C (P6_3/mmc): finding the strain along [0001] under uniaxial stress that gives a target band gap

The question addressed by these LDA calculations in Quantum ESPRESSO is at which strain along [0001] under uniaxial stress the band gap of C (P6_3/mmc) equals 4.59 eV, within a tolerance of 0.01 eV. The calculations start from structures that had previously been relaxed with PBEsol. Runs can be performed at -0.8, 0, +0.8 and +1.6 %, and at no settings in between.

Starting from 0 %, the first result is 4.54 eV. The first value lies below the target, but with only one point the direction is unclear. A second run at +0.8 % gives 4.59 eV. The result lies within the tolerance, and the search is complete after two runs.